**Screening of crystals of space group P1 for a target band gap**

The search covers 12 crystals of space group P1, with the aim of finding a band gap of 3.3 eV (tolerance 0.1 eV). Candidates were calculated one after another with PBEsol in GPAW.

The table below lists the formation energy of each candidate as known from earlier calculations.

| candidate | formation energy (eV/atom) |
|---|---|
| Cd4SiGe3As4P4 | -0.09 |
| Na8TiSiO8 | -2.11 |
| KCrSbAsS7 | -0.38 |
| Al3Ga4As7 | -0.36 |
| Si4Ge4Sn3Pb | 0.13 |
| Al2GaInSbAs3 | -0.27 |
| TiGe3N4O2 | -0.89 |
| YScTa2O8 | -3.25 |
| HfSiCO6 | -2.36 |
| Mg4SiGe2SnN8 | -0.75 |
| BaSr3Sn4O8 | -2.08 |
| Pt8SeS7 | -0.42 |

The choice of candidates relied on earlier results for crystals of space group P1, in which the band gap is mostly smaller where the formation energy is higher.

For BaSr3Sn4O8, the first candidate, the calculated band gap is 1.6 eV. Since the value falls short of the target, YScTa2O8 was taken next because of its lower formation energy of -3.25 eV/atom. The result is 3.3 eV. This crystal is the one sought, and the search ends after two runs.